The biaxial strain in the (001) plane is sought at which HfV2 (cubic Laves) has a volume per atom of 15.700 Å³ within 0.008 Å³. Each run is a PBEsol calculation in Quantum ESPRESSO. Settings other than -2, -1, 0, +1 and +2 % are not available.

Starting at 0 % gives 15.664 Å³. With the value too low and given that stretching a crystal usually gives it more volume, the next run uses +2 %. It gives 15.772 Å³. The last two runs, joined by a straight line, reach the target at about +0.7 %. The run at +1 %, the nearest setting, yields 15.697 Å³. The result is within the tolerance, so the search stops here, after three runs.